**Matching a wanted strain normal to the plane in AlWMo2 (P2/m) by changing the biaxial strain in the (100) plane**

You want to know what biaxial strain in the (100) plane brings the strain normal to the plane of AlWMo2 (P2/m) to 0.592 %, give or take 0.100 %. I find out with PBEsol in GPAW. Keep in mind that the setup allows -1.6, -0.8, +0.8 and +1.6 % and nothing else.

I start at −1.6 % and get 1.324 %. The value so far is too high. Since a crystal that is stretched in a plane usually gets thinner across it, I move to +0.8 %, which gives −0.604 %. From the last two runs, a linear estimate gives about −0.69 %. The nearest available setting is −0.8 %, and there I get 0.643 %. This meets the target 0.592 % within the tolerance, so no further runs are needed.